For In2AsP (P-4m2), the pressure giving a density of 5.425 g/cm³, within 0.020 g/cm³, is located through PBEsol calculations in CP2K. Runs are possible only at 0, 1, 2 and 4 GPa.

Run 1 is at 2 GPa: 5.269 g/cm³. The value is too low. Since pressure raises the density, the next run uses 4 GPa, which gives 5.415 g/cm³. The result lies within the tolerance, and no further runs are needed.